Finding the thickness of a film with (110) faces that gives PbTe (rock salt) a target surface energy

Using PBEsol in VASP, we looked for the thickness of a film with (110) faces at which the surface energy of PbTe (rock salt) equals 0.35 J/m² to within 0.01 J/m². Because runs can only be done at 4.6, 9.1, 13.7 and 18.2 Å, the question has to be settled at one of these settings.

The search begins at 9.1 Å, where the value is 0.32 J/m². That is below the target. To see which way the value moves, we also ran at 18.2 Å and obtained 0.37 J/m².

The target now lies between the results at 9.1 Å and 18.2 Å, so the next run is at 13.7 Å, between the two. It gives 0.35 J/m². The result is within the tolerance, which completes the search after three runs.

The runs discussed so far are summarised below, from first to last.

| thickness (Å) | surface energy (J/m²) |
|---|---|
| 9.1 | 0.32 |
| 18.2 | 0.37 |
| 13.7 | 0.35 |